## The elastic constant C11 across crystals that contain zinc and a match to the target

To find which of 10 crystals that contain zinc has an elastic constant C11 within 5.0 GPa of 95.9 GPa, I calculated the candidates in turn with MACE-MPA-0, using MACE. From earlier calculations, the mean nearest-neighbour distance of each candidate is already known:

```
candidate   structure  mean nearest-neighbour distance (Å)
Zn3CdO4         P-4m2                                2.037
Mg4Zn3O7         R-3m                                2.132
Zn4Se3S         Pm-3m                                2.651
SrZnAl2As        P3m1                                2.652
Zn4TeSeS2        P3m1                                2.412
Cs2ZnMoF6       Fm-3m                                2.417
ZnHgS2          P-6m2                                2.472
Mg2Zn2CdO5        R3m                                2.011
Zr2ZnPt          P4mm                                2.824
Zn4CuO5           R3m                                1.994
```

For crystals that contain zinc, previous results suggest that a larger mean nearest-neighbour distance tends to mean a lower elastic constant C11, and I picked candidates accordingly. The first candidate was SrZnAl2As. Its elastic constant C11 is 59.7 GPa. As the last result was too low, the search moved to a smaller mean nearest-neighbour distance and took ZnHgS2 (2.472 Å), giving 93.4 GPa. So this one fits, and I did not need to look further.